At which pressure does the change in volume per atom of Sr2TiSnO6 (Fm-3m) reach -3.423 %, within 0.100 %? Calculations with PBE in Quantum ESPRESSO answer this. Calculations are available only at 1.5, 3, 4.5 and 6 GPa.

Starting at 1.5 GPa gives -0.940 %. Since the first run, at an extreme setting, came out too high, only the settings on one side remain. Setting 3 GPa follows and gives -1.827 %.

A linear estimate from the last two runs puts the target near 5.7 GPa. The closest setting available is 6 GPa, which gives -3.483 %. The result is within the tolerance, so the search stops here, after three runs.